### ZrMoS4 (P2/m): adjusting pressure to obtain a required density

The aim is to find the pressure at which ZrMoS4 (P2/m) attains a density of 4.71 g/cm³ (tolerance 0.03 g/cm³). Calculations with optB88-vdW in CP2K 2026.2 are used to answer this. The admissible settings are limited to 0, 2, 4 and 8 GPa.

At 0 GPa, the initial calculation yields 4.40 g/cm³. At this stage the result is too low. It is known that pressure raises the density. The search therefore moves to 4 GPa, where the value is 4.72 g/cm³. This meets the target within the tolerance. The search concludes after two runs.